## Finding the wanted maximum zone-centre phonon frequency without LO shift among crystals that contain selenium

Which of 10 crystals that contain selenium has a maximum zone-centre phonon frequency without LO shift of 252 cm⁻¹, to within 9 cm⁻¹? I answer it with rVV10 in VASP, one candidate after another.

The volume per atom of each candidate is known from earlier calculations and appears in the table below.

\begin{tabular}{lrr}
\hline
candidate & structure & volume per atom (Å³) \\
\hline
GaSe & P6\_3/mmc & 25.8 \\
Sb2Se3 & Pnma & 29.0 \\
H2SeC4N & P2\_1/c & 12.2 \\
InSe & P6\_3/mmc & 31.0 \\
Zn2Al2Se5 & P-3m1 & 23.5 \\
Ga4TeSe3 & P3m1 & 27.3 \\
PdSeS & Pca2\_1 & 21.3 \\
Ca2Al2Se5 & P-3m1 & 26.7 \\
NbSbSe4 & P-6m2 & 25.2 \\
GaIn3Se3S & P3m1 & 28.8 \\
\hline
\end{tabular}

Earlier results for crystals that contain selenium show that those with a larger volume per atom mostly have a lower maximum zone-centre phonon frequency without LO shift, and I use that to guide the choice.

The first candidate is InSe, with a maximum zone-centre phonon frequency without LO shift of 211 cm⁻¹.

Too low, so I move to a smaller volume per atom. Sb2Se3 has 29.0 Å³ and comes out at 205 cm⁻¹.

Sb2Se3 goes the wrong way, contrary to the rule of thumb. The volume per atom alone does not decide the result. Since the result lies below the target, I pick GaIn3Se3S, whose volume per atom is smaller at 28.8 Å³. It gives 257 cm⁻¹.

That is within the tolerance, so this is the crystal the search was for.